The task is to find the biaxial strain in the (001) plane that brings the volume per atom of Zn7HgSe4S4 (Pm) to 22.34 Å³, within 0.05 Å³, using PBE in VASP. The runs available to us cover -1, 0, +1 and +2 %, and nothing in between.

Our first run is at 0 %, and it returns 22.66 Å³. We are too high at this point. The physics helps here: stretching a crystal usually gives it more volume. So we move to −1 %, and that gives 22.35 Å³. Here the result is inside the tolerance, and the search is done after two runs.